Calculations with mBJ in VASP 6.6.1 were run on 13 crystals that contain lanthanum, one at a time, to find one whose effective hole mass reached 1.542 mₑ within 0.060 mₑ. Geometry: relaxed with r2SCAN prior to the calculations recorded here. Known from previous calculations, the minimum direct gap of the candidates was as follows.

```
candidate              minimum direct gap (eV)
LaTlS2 (R-3m)                              2.5
LaLuO3 (P3m1)                              4.9
NaLaHf2O6 (I-42m)                          4.2
LaNbO4 (Cmmm)                              3.3
Na2La2Si3O10 (I4/mmm)                      4.2
LaYTa2O8 (C2)                              5.3
LaYAl2O6 (P-3m1)                           5.1
Li2La2Si3O10 (I4/mmm)                      4.1
LaScZnO4 (I4mm)                            1.8
LaMgAlO4 (I4mm)                            4.2
La2H2C (I-4m2)                             1.5
La2ScAlO6 (C2/m)                           4.3
LaZrNO2 (Pmma)                             1.8
```

Guide for the choice: in earlier results for crystals that contain lanthanum, those with a larger minimum direct gap mostly also had a larger effective hole mass.

A first calculation on LaYTa2O8 gave an effective hole mass of 2.352 mₑ.

Since the value was too high, the next candidate needed a smaller minimum direct gap. LaNbO4, at 3.3 eV, was run and gave 1.488 mₑ.

Done: LaNbO4, at 1.488 mₑ, met the target after two runs in all.